To find where the Debye temperature of InN (zinc blende) comes to 391.74 K, within 30.00 K, we vary the share of In replaced by Al and calculate each setting with PET-OMat-S in UPET. Only the settings 0, 25, 50, 75 and 100 % are available for calculation.

We start at 25 % and obtain 459.82 K. Too high. To find the direction, we add a run at 75 % and obtain 695.01 K. Fitting a straight line to the last two runs, we expect the target at about 11 %. The run at 0 %, the nearest setting, returns 380.26 K. This result lies close enough to the target of 391.74 K, and the search ends after three runs.